We determine, through calculations with PET-MAD-S 1.6 in UPET, the share of Hg replaced by Zn at which the density of MgCdHg2Te4 (Pmm2) equals 5.849 g/cm³ within 0.050 g/cm³. Runs were possible at 0, 25, 50, 75 and 100 % and at no other settings, which limits the question to these points.

A first calculation at 0 % gives 6.223 g/cm³. With the first run at a limit of the range and its value too high, the search could move in one direction only. It turned next to 50 %, and the result was 5.734 g/cm³.

Since the target falls between the values at 0 % and 50 %, we try 25 %, which lies in between, and obtain 5.986 g/cm³. Neither 25 % nor 50 % meets the target within the tolerance, even though these neighbouring settings give results on either side of 5.849 g/cm³. The smaller deviation belongs to 50 %, which gives 5.734 g/cm³, while a straight line between the two results reaches the target near 39 %.